Finding the strain along [001] under uniaxial stress that gives K2TaNbO6 (P4/mmm) a wanted uniaxial stress

We want the uniaxial stress of K2TaNbO6 (P4/mmm) to come to −9.29 GPa, within 0.90 GPa, by changing the strain along [001] under uniaxial stress. Calculations with PET-OMat-S in UPET show when it does. The choice is limited to -2.4, -1.2, +1.2 and +2.4 %, the only settings at which runs can be made.

The search begins at +2.4 %, which gives 7.69 GPa. The value is too high. Since more stretching needs more tensile stress, the next setting to try is +1.2 %, which gives 4.08 GPa. A linear estimate from the last two runs points to about −3.2 %, so we run at −2.4 %, the closest setting, and get −9.79 GPa. That is close enough to the target of −9.29 GPa, and we are done after three runs.